### Selecting from crystals of the Cu3Au type that contain gold a crystal with a wanted elastic constant C44

Find, among 9 crystals of the Cu3Au type that contain gold, one with an elastic constant C44 of 144.1 GPa within 3.0 GPa. Each candidate is calculated in turn with PBEsol in GPAW.

From earlier calculations, the candidates have the following values of formation energy.

```
candidate  formation energy (eV/atom)
Cd3Au                         -0.1078
CuAu3                         -0.0179
CrAu3                          0.1028
AuPt3                          0.0658
Ti3Au                         -0.2739
MgAu3                         -0.4093
LiAu3                         -0.3585
Ni3Au                          0.1038
Co3Au                          0.1871
```

Guide: in earlier results for crystals of the Cu3Au type that contain gold, the elastic constant C44 is mostly higher where the formation energy is higher.

1. The first candidate is Cd3Au, with an elastic constant C44 of 8.8 GPa.
2. To bring the value up, we choose a higher formation energy. Co3Au has 0.1871 eV/atom and gives 144.7 GPa.

This is the crystal sought, found after two runs.